Looking through antimony-doped crystals for a given substitution energy

Out of 9 antimony-doped crystals, we look for one with a substitution energy of 3.9 eV, within 0.1 eV, and compute the substitution energy one candidate at a time with r2SCAN in VASP. From earlier calculations we already have the change in volume per atom of each candidate, and we put them in a table.

```
candidate  crystal structure                      defect  change in volume (%)
MgCu4Sn                F-43m  Sb-doped, cell of 24 atoms                  0.48
Ir2P            antifluorite  Sb-doped, cell of 24 atoms                  3.50
ZnGa2S4                  I-4  Sb-doped, cell of 35 atoms                  4.51
SiGe2                  I-4m2  Sb-doped, cell of 30 atoms                  1.87
Si3Ge3C2                P3m1  Sb-doped, cell of 32 atoms                  2.24
Ba4Bi3                 I-43d  Sb-doped, cell of 28 atoms                 -0.40
Si4Ge3Sn                  Cm  Sb-doped, cell of 32 atoms                  0.15
SnC                     R-3m  Sb-doped, cell of 28 atoms                  0.22
LaRuSi                P4/nmm  Sb-doped, cell of 24 atoms                  1.92
```

For antimony-doped crystals, earlier results tell us something useful: when the change in volume per atom is larger, the substitution energy is mostly higher too. So we let the change in volume per atom steer the search.

We begin with Sb-doped SiGe2 and get 1.1 eV. The result is below the target, so we go for a larger change in volume per atom. With Sb-doped Ir2P, at 3.50 %, we get 2.4 eV. That is too low, so we pick a crystal with a larger change in volume per atom: Sb-doped ZnGa2S4, at 4.51 %, which gives 3.9 eV. That matches what we want, so this crystal is our answer.